## Minimum direct gap of AlAs (zinc blende) as a function of strain along [111] under uniaxial stress

For AlAs (zinc blende), the strain along [111] under uniaxial stress is sought at which the minimum direct gap equals 2.438 eV to within 0.005 eV. Each run uses HSE06@PBE in GPAW 26.7.0. The crystal structures were relaxed beforehand with PBE. The available settings are limited to -3, -2, -1 and 0 %.

At 0 %, the first run yields 2.538 eV.

Settings on only one side remain after the first run, at an extreme setting, returned a value that is too high. Running -2 % next gives 2.487 eV.

The change was in the right direction, though too small, so -3 % is tried next, with 2.440 eV.

With this result inside the tolerance, the search is complete after three runs.